Selection among crystals that contain sulfur by minimum direct gap

The target is a minimum direct gap of 1.32 eV, within 0.09 eV. The candidates are 16 crystals that contain sulfur. One candidate at a time is calculated with PBE in VASP. The crystal structures had been relaxed beforehand with LDA. For each candidate, the mean atomic mass is known in advance:

| candidate | structure | mean atomic mass (u) |
|---|---|---|
| NaAlSeS | R3m | 40.25 |
| Cd4PbSeS4 | I-4m2 | 86.41 |
| Li2S3N2O3 | C2 | 18.61 |
| Ga2S3 | Imm2 | 47.13 |
| Li2Bi2Se3S | Imm2 | 87.60 |
| Ba2LaSbS6 | Fm-3m | 72.77 |
| Pb2SeS | C2/m | 131.36 |
| Pb3TeSeS | P3m1 | 143.37 |
| Zn2GeS4 | I-42m | 47.38 |
| Cd4HgSeS4 | I-4m2 | 85.74 |
| SiS2 | I-42d | 30.74 |
| BeGaAgS3 | P-1 | 47.13 |
| MgZn2S3 | Cm | 41.87 |
| MgCd4SeS4 | I-4m2 | 68.12 |
| AgGaS2 | I-42d | 60.43 |
| Ge5Te4S | Cm | 90.56 |

Among crystals that contain sulfur, a higher mean atomic mass mostly goes with a smaller minimum direct gap. This rule comes from earlier results. It is used to pick the next candidate.

First, BeGaAgS3 is calculated. It gives 2.15 eV.

This is above the target. The next candidate should have a higher mean atomic mass. The choice is Cd4HgSeS4 (85.74 u), which gives 0.74 eV.

The linear estimate from the last two results is a mean atomic mass of roughly 69.86 u. MgCd4SeS4, with 68.12 u, is the closest of those left, and its result is 1.35 eV.

The crystal matches the target within the tolerance. No further candidates are needed.